Which biaxial strain in the (0001) plane gives In2CS (P3m1) the mean nearest-neighbour distance I want

At which biaxial strain in the (0001) plane does the mean nearest-neighbour distance of In2CS (P3m1) reach 2.2779 Å, within 0.0010 Å? I answered this with PBEsol calculations in VASP 6.6.1. I have -1, 0, +1 and +2 % to choose from when setting up runs, and nothing in between.

Starting at +2 %, I get 2.2865 Å.

The result so far is too high. Since stretching a crystal usually moves its atoms apart, I moved to +1 %, which gives 2.2779 Å. This lies within the tolerance, which ends the search after two runs.